## Which of the crystals of space group Pmmm has the wanted mean nearest-neighbour distance

This search goes through 11 crystals of space group Pmmm for a mean nearest-neighbour distance of 2.7064 Å, within 0.0080 Å. EAM calculations in LAMMPS treat one candidate at a time.

The table lists the known mean atomic mass for each candidate.

| candidate | mean atomic mass (u) |
|---|---|
| CoNiCu2 | 61.2 |
| FeCoPt2 | 126.2 |
| FeCoNiPd | 70.0 |
| FeCo2Pd | 70.0 |
| CoCuPt2 | 128.2 |
| FeCoPd2 | 81.9 |
| Fe2Co3Ag3 | 76.5 |
| NiPtW2 | 155.4 |
| FeCoNi2 | 58.0 |
| AuPd3Pt | 142.3 |
| Fe2CoNi3Pt2 | 92.1 |

Earlier results for crystals of space group Pmmm suggest that a higher mean atomic mass usually comes with a larger mean nearest-neighbour distance. The search uses this.

The first candidate is Fe2CoNi3Pt2, with a mean nearest-neighbour distance of 2.5393 Å. Below the target. NiPtW2 has a higher mean atomic mass, 155.4 u, and gives 2.7040 Å. The result lies within the tolerance, so this is the crystal being sought.